Suppose we need the mean nearest-neighbour distance of AlGa2InSb4 (Cm) to be 2.514 Å, within 0.009 Å. We find the share of Sb replaced by As that achieves this by calculating with LDA in GPAW at one setting after another. The calculations can only be run at the following settings: 0, 25, 50, 75 and 100 %.

Our first calculation is at 25 %. The result is 2.557 Å. We are above the target. To learn which way to go, we need a second run, and at 0 % it gives 2.636 Å. From a linear estimate based on the last two runs, about 39 % should reach the target. The closest setting available is 50 %, giving 2.508 Å. This meets the target within the tolerance, and the search stops here. All together, three runs were made.

The table below lists every run described above, in the order in which it was made.

| share replaced (%) | mean nearest-neighbour distance (Å) |
|---|---|
| 25 | 2.557 |
| 0 | 2.636 |
| 50 | 2.508 |